The density of TiSiO4 (P2) depends on the biaxial strain in the (010) plane. We look for the setting that gives 2.328 g/cm³, within 0.009 g/cm³. Each run uses MACE-MPA-0 in MACE. The runs exist for 0, +1, +2 and +3 %, and for no other settings.

The search starts at 0 %, with a result of 2.401 g/cm³. Physics points the way here: stretching a crystal usually lowers its density. With the value too high, we pick +2 %. The result is 2.313 g/cm³. The target falls between the runs at 0 % and +2 %. We test +1 % in between. The result is 2.357 g/cm³. We find no suitable setting. The target of 2.328 g/cm³ falls between the results for the neighbouring settings +1 % and +2 %. Both lie outside the tolerance. Of the two, +2 % comes closest with 2.313 g/cm³. Interpolating in a straight line, we estimate the target at about +1.7 %.